**Picking a crystal by its maximum zone-centre phonon frequency without LO shift among crystals that contain tin**

We search 12 crystals that contain tin for a maximum zone-centre phonon frequency without LO shift of 570 cm⁻¹, within 20 cm⁻¹, calculating one candidate after another with MACE-MPA-0+D3(BJ) in MACE. We already have the bulk modulus for all candidates from earlier calculations. Here they are.

```
candidate	bulk modulus (GPa)
MgSn7O8 (I4mm)	59.31
ZrTiSn2S8 (P2)	44.05
Sn3Se5S (Cm)	28.01
Sr3HfSnO7 (I4mm)	137.54
Ba3ZrSn2O9 (Cmmm)	142.56
GeSnSe2S2 (Pm)	34.89
Mg2GeSnO6 (R3)	181.68
TiSn2SeS5 (P3m1)	37.09
Sc2ZnSnO6 (P-6m2)	151.91
Sn5Se2S8 (P-3m1)	37.54
SiGe2SnO8 (Pmmm)	219.28
SiSn3S8 (C2/m)	43.58
```

For crystals that contain tin, earlier results point to a pattern: when the bulk modulus is higher, the maximum zone-centre phonon frequency without LO shift is mostly higher as well. We choose candidates with that in mind.

First up is ZrTiSn2S8, which gives 330 cm⁻¹. Too low. We move to a higher bulk modulus and take Sr3HfSnO7, with 137.54 GPa, which gives 717 cm⁻¹. Too high, which points to a lower bulk modulus. MgSn7O8, at 59.31 GPa, gives 571 cm⁻¹. That is close enough to 570 cm⁻¹. This crystal is the answer, and the search took three runs.